In this exercise we ask at which biaxial strain in the (001) plane the volume per atom of Ba2LiScO4 (P4/mmm) reaches 17.006 Å³, within 0.030 Å³. We answer it with PBEsol calculations in VASP. Keep in mind that results can be obtained for -1, -0.5, 0, +0.5 and +1 % only, so those are the settings we can check.

As a starting point we take 0 %, which gives 16.884 Å³.

The value so far is too low. Since stretching a crystal usually gives it more volume, the next setting should be +0.5 %. It gives 17.014 Å³.

We are within the tolerance now, and the search stops.